We seek, among 10 crystals that contain nitrogen, a crystal whose maximum zone-centre phonon frequency without LO shift equals 268.2 cm⁻¹ to within 20.0 cm⁻¹, calculating the maximum zone-centre phonon frequency without LO shift of each candidate in turn with SevenNet 0.13.0 using SevenNet-0. The table below lists the mean nearest-neighbour distance of each candidate, taken from earlier calculations.

```
candidate    structure  mean nearest-neighbour distance (Å)
ScAl2N3          I-4m2                                1.952
TiTaNbN3          Imm2                                2.159
AlB4As4N           R3m                                1.951
ZrN        zinc blende                                2.161
Sc3Ga2N5          C2/m                                2.140
AlWN2             P3m1                                1.935
MgMnGe2N4           Cm                                1.897
Sc6GaN7           C2/m                                2.213
TmN          rock salt                                2.408
Ta2NbN3           Amm2                                2.227
```

Earlier results for crystals that contain nitrogen point to a common trend: where the mean nearest-neighbour distance is larger, the maximum zone-centre phonon frequency without LO shift is mostly lower. This relation guided the choice of candidates.

1. The first candidate is Ta2NbN3, whose maximum zone-centre phonon frequency without LO shift comes out as 570.9 cm⁻¹.
2. Because the last value is too high, TmN is chosen next for its larger mean nearest-neighbour distance of 2.408 Å, yielding 250.8 cm⁻¹.

This value matches the target of 268.2 cm⁻¹ within the tolerance, so this crystal is the one sought.